**Searching among crystals of space group Cm for a chosen effective electron mass**

We want a crystal with an effective electron mass of 0.16 mₑ, to within 0.02 mₑ, from a list of 13 crystals of space group Cm. The calculations, with r2SCAN in GPAW 26.7.0, go one candidate at a time. Previous calculations have established the minimum direct gap of every candidate. These values are collected in the following table.

| candidate | minimum direct gap (eV) |
|---|---|
| Mg3Sc2Al3InO12 | 4.479 |
| CaMg2CdSe4 | 2.523 |
| Cd4TeSe3 | 0.822 |
| Mg2Cd6Se5S3 | 1.465 |
| AlGa4As5 | 1.264 |
| KPTeH2O3 | 3.623 |
| Y2Sc3AlN6 | 0.908 |
| Be5HgTe6 | 2.280 |
| HfSnS3O | 0.798 |
| Zr3Hf3N4O6 | 3.458 |
| Sc2GeSnO7 | 4.403 |
| Mg4Te3S | 2.483 |
| Zn2BeHg3S6 | 0.961 |

In earlier results for crystals of space group Cm, the minimum direct gap and the effective electron mass have mostly risen together, so that a larger minimum direct gap meant a larger effective electron mass. The search follows this trend.

We start with Mg4Te3S. Its effective electron mass is 0.29 mₑ.

To bring the value down toward the target, we take Be5HgTe6, with a smaller minimum direct gap of 2.280 eV. Its result is 0.37 mₑ.

Against expectation, the result for Be5HgTe6 is further from the target than before. The minimum direct gap is only part of the story, and the search proceeds. To bring the value down toward the target, we take AlGa4As5, with a smaller minimum direct gap of 1.264 eV. Its result is 0.07 mₑ.

Following a straight line through the latest pair of results gives a minimum direct gap of about 1.569 eV. At 1.465 eV, Mg2Cd6Se5S3 is the closest candidate left, and it gives 0.15 mₑ.

The target of 0.16 mₑ has now been reached closely enough, and this crystal ends the search after four runs.